The aim is to find the biaxial strain in its plane that brings the band gap of TiSnS4 (single layer) to 0.74 eV, within a tolerance of 0.01 eV. The calculations are carried out with HSE06 in VASP. Prior to these calculations, all structures had been relaxed using PBE. Calculations could be carried out only at the following settings: -2, -1, 0, +1 and +2 %.

The first run, at 0 %, gave 0.83 eV.

The value exceeds the target, and one run alone does not indicate the direction. A second run at −1 % gave 0.77 eV.

The change was in the right direction but insufficient, so the setting was moved further, to −2 %. It gave 0.70 eV.

No available setting gives a result within the tolerance. The two settings on either side of the target of 0.74 eV are −2 % and −1 %, and the closer of them is −1 %, which gave 0.77 eV. Linear interpolation between their results indicates a setting of about −1.4 %.

The table below records each of these runs in the sequence in which it was performed.

```
strain (%),band gap (eV)
0,0.83
-1,0.77
-2,0.70
```